### On the pressure at which BP (wurtzite) attains a set elastic constant C11

For BP (wurtzite), the pressure is varied until the elastic constant C11 equals 461.0 GPa within 4.0 GPa. All runs use PBEsol in VASP. Calculations are possible at 0, 4, 8 and 16 GPa and at no other setting.

First, 0 GPa is tried, giving 413.1 GPa. An extreme setting was used first and produced a result below the target. Only one side of the range is left to search. 8 GPa gave 458.7 GPa. This is within the tolerance of the target, and the search ends.